This memo describes a search among 12 crystals of three elements for one with a formation energy of -0.379 eV/atom, within 0.090 eV/atom. Candidates are calculated one by one with PBEsol in Quantum ESPRESSO 7.5. Values of the mean nearest-neighbour distance from earlier calculations are available for all candidates and are tabulated below.

| candidate | mean nearest-neighbour distance (Å) |
|---|---|
| NbAl2Ru (I-4m2) | 2.753 |
| InB3P4 (P-4m2) | 2.052 |
| ScBiO3 (R32) | 2.159 |
| Mg3ZnO4 (R-3m) | 2.107 |
| Ta2Cd2O7 (Fd-3m) | 2.044 |
| Na4Br2O (I4/mmm) | 2.446 |
| Ti2SnO6 (C2) | 1.818 |
| Sr2AuP (Heusler) | 3.206 |
| La2Be3As4 (P-6m2) | 2.370 |
| HfSnS4 (Cmmm) | 2.500 |
| VGeSn (Fdd2) | 2.662 |
| Zr2GeO6 (I4/mmm) | 2.148 |

Previous results for crystals of three elements suggest that a larger mean nearest-neighbour distance is mostly accompanied by a higher formation energy. The next candidate is chosen on this basis.

A first calculation, for Ta2Cd2O7, gives -2.294 eV/atom. Since the result falls short of the target, the next candidate should have a larger mean nearest-neighbour distance. This is NbAl2Ru (2.753 Å), which gives -0.349 eV/atom. This crystal matches the target of -0.379 eV/atom within the tolerance. The search ends after two runs.